We want to find the strain along [100] under uniaxial stress at which MgZn4CdO6 (Cm) has a uniaxial stress of -0.68 GPa, to within 0.20 GPa. The calculations use r2SCAN in VASP 6.6.1. Keep in mind that the runs are limited to -1.5, -0.75, +0.75 and +1.5 %.

Starting at -1.5 %, we obtain -1.46 GPa. We are too low at the moment. Recall that more stretching needs more tensile stress. Following that, we try +0.75 % next, which gives 0.77 GPa.

Going by a straight line through the two latest runs, the target sits at about -0.71 %. We run at -0.75 % and obtain -0.73 GPa. This lands close enough to -0.68 GPa, and we stop.